Minimum direct gap of GaAlN2 (R3m) as a function of biaxial strain in the (0001) plane

This section describes a search for the biaxial strain in the (0001) plane that brings the minimum direct gap of GaAlN2 (R3m) to 2.761 eV, within 0.010 eV. All runs use PBEsol in VASP 6.6.1. Calculations are available only at the following settings: -1.6, -0.8, 0, +0.8 and +1.6 %.

The search begins at 0 %, where the result is 2.665 eV.
The result lies below the target. To establish which way the value moves, a further run is made at +0.8 %. It yields 2.603 eV.
On a linear estimate from the last two runs, the target lies near -1.24 %. The closest setting available is -1.6 %, and the result there is 2.756 eV.
This value agrees with the target of 2.761 eV within the tolerance, so no further run is required.